This search finds the pressure for which Al2GaInN4 (P-6m2) reaches a lattice parameter c of 8.7399 Å, with a tolerance of 0.0090 Å. Runs use r2SCAN+D3(BJ)-ATM+SOC in the unnamed plane-wave code. The answer must come from runs at 0, 2, 4, 6 and 8 GPa, since these are the only settings that can be computed.

A first calculation at 0 GPa yields 8.9259 Å.

The value is too high. Since pressure usually shortens the lattice parameters, the next run uses 2 GPa, which gives 8.8713 Å.

A straight line through the last two runs reaches the target near 6.8 GPa. The nearest available setting, 6 GPa, gives 8.7777 Å.

From a straight line through the last two points, the target lies near 7.6 GPa. At 8 GPa, the nearest setting, the result is 8.7369 Å.

The target is met within the tolerance, which ends the search.